Out of 15 crystals of space group Cm that contain sulfur, which one has a formation energy of -0.99 eV/atom (within 0.04 eV/atom)? To find out, we calculated the formation energy for the candidates one after the other, using PBE+D3(BJ) in VASP.

The table below lists the volume per atom of each candidate, taken from earlier calculations.

| candidate | volume per atom (Å³) |
|---|---|
| Mo3TeSe4S | 20.11 |
| BiSb3Te5S | 30.47 |
| NbW3Se3S5 | 18.45 |
| Mo2TeSeS2 | 19.32 |
| MoSnS4 | 19.63 |
| TaNbS2O2 | 15.86 |
| TiSnSe2S2 | 22.29 |
| ZrHfSe2S2 | 22.97 |
| Nb3Se5S | 20.57 |
| NbWSeS3 | 18.40 |
| WMoSeS3 | 17.94 |
| TaMo2SeS5 | 17.89 |
| Ti2SeS3 | 18.82 |
| VSn2Se4S2 | 22.46 |
| Sn2SeS3 | 23.32 |

Our choice was guided by earlier results for crystals of space group Cm that contain sulfur, where those with a larger volume per atom mostly also have a higher formation energy. We started with VSn2Se4S2, which gives -0.46 eV/atom. Since this is too high, the next candidate should have a smaller volume per atom. We chose WMoSeS3 (17.94 Å³) and got -0.89 eV/atom. A straight line through the last two results puts the target at a volume per atom of about 16.89 Å³. Of the candidates left, TaMo2SeS5 comes nearest (17.89 Å³), and it gives -1.01 eV/atom. This crystal fits the target of -0.99 eV/atom, and the search ends after three runs.